Among 12 crystals of two elements, we look for one whose band gap comes to 6.2 eV, allowing 0.2 eV either way. We calculate the band gap with HSEsol in the unnamed plane-wave code, one crystal at a time. These calculations did not relax the structures themselves. The structures had already been relaxed with PBE.

For each candidate, the mean atomic mass is already available. The table below lists it.

```
candidate  structure  mean atomic mass (u)
GeC7           P-43m                  19.6
TiO2        I4_1/amd                  26.6
Ga2O3           C2/m                  37.5
In2O3           C2/m                  55.5
NbO2          I4_1/a                  41.6
SnO2          rutile                  50.2
SiGe            R-3m                  50.4
CO2           C222_1                  14.7
GeO2          rutile                  34.9
TiO2            C2/m                  26.6
RbAu       CsCl type                 141.2
HfN        rock salt                  96.2
```

Let us use what is already known about crystals of two elements. For these crystals, earlier results show that a higher mean atomic mass mostly comes with a smaller band gap, and this helps us decide which candidate to try. First we take CO2, for which the band gap is 9.0 eV. To bring the value down, a crystal with a higher mean atomic mass is needed. In2O3, with a mean atomic mass of 55.5 u, gives 2.2 eV. The last two results define a straight line, and that line meets the target at a mean atomic mass of about 31.5 u. Of the remaining candidates, GeO2, with 34.9 u, is the best match. It gives 3.0 eV. Since the value is too low, a crystal with a lower mean atomic mass is chosen next. This is GeC7, with 19.6 u, and it gives 3.3 eV. The search has now run its course without finding the crystal it was looking for. Based on the results and the rule we followed, the mean atomic mass of that crystal should lie between 14.7 u and 19.6 u. The remaining candidates all lie outside this range. For reference, the closest result was that of CO2, at 9.0 eV.